Among 10 crystals that contain tin, we seek one with a mean nearest-neighbour distance of 1.82 Å to within 0.04 Å, calculating the mean nearest-neighbour distance with LDA in GPAW 26.7.0 for one candidate at a time.

For each candidate, the mean atomic mass is available in advance and is shown below.

```
candidate	mean atomic mass (u)
SiSnCO6 (P2)	28
WSnO5 (I4mm)	55
Li2AuSn (F-43m)	82
GeSn2Se2S (P3m1)	83
ReSnS4 (P-6m2)	72
ScTaSn2O6 (Fm-3m)	56
Zn3Sn (Cu3Au type)	79
Sn3C (P-3m1)	92
GeSn (P-6m2)	96
Sn3SeS2 (P-3m1)	83
```

Among crystals that contain tin, previous calculations show that a higher mean atomic mass generally accompanies a larger mean nearest-neighbour distance. The selection is informed by this correlation.

For the first candidate, ReSnS4, the calculated mean nearest-neighbour distance is 2.47 Å. As this exceeds the target, a crystal with a lower mean atomic mass is chosen next: ScTaSn2O6, with 56 u, which gives 2.14 Å. The result is above the target, so WSnO5, with a lower mean atomic mass of 55 u, is calculated next and gives 1.83 Å. The result agrees with 1.82 Å within the tolerance, so this crystal is the one sought.